Search over the share of P replaced by As for a target lattice parameter a of MoP (WC type)

To locate the share of P replaced by As giving a lattice parameter a of 3.3251 Å (within 0.0060 Å) for MoP (WC type), a series of rev-vdW-DF2 calculations was run in VASP. The grid of settings comprised 0, 33.3, 66.7, 83.3 and 100 % only.

The search began at 100 %, where the value was 3.3454 Å.
The starting run was made at the end of the available range, and its value was too high. Only settings on one side were left, and 66.7 % was tried next. It gave 3.3106 Å.
The straight line through the previous two runs crossed the target at about 81 %. At 83.3 %, the setting nearest to this, the value was 3.3262 Å.
The value was within the tolerance, and the search was complete after three runs.